Matching a wanted density within crystals of space group P6_3/mmc that contain carbon

The aim is to find, among 12 crystals of space group P6_3/mmc that contain carbon, one whose density comes to 4.52 g/cm³, within 0.30 g/cm³. I ran PBE in the unnamed plane-wave code for one candidate at a time.

The mean atomic mass of each candidate was already known. I list it below.

```
candidate,mean atomic mass (u)
ZrC,52
W2C3,81
Sb2As2C,81
SnC2,48
ZrC3,32
ScC2,23
WC3,55
HfC3,54
TaMo2C3,68
Cr2AlC,36
Si2C,23
MgC,18
```

I chose candidates using a trend from earlier results for crystals of space group P6_3/mmc that contain carbon. Within this group, a higher mean atomic mass is mostly accompanied by a higher density.

I started with ZrC, whose density came out as 6.36 g/cm³. Since the result was too high, the next candidate needed a lower mean atomic mass. I chose Cr2AlC, with 36 u, and got 5.35 g/cm³. The value lies above the target, so I went on to ZrC3, whose mean atomic mass is lower (32 u). It gave 4.54 g/cm³. The value is close enough to 4.52 g/cm³, so this crystal is the one I wanted, found after three runs.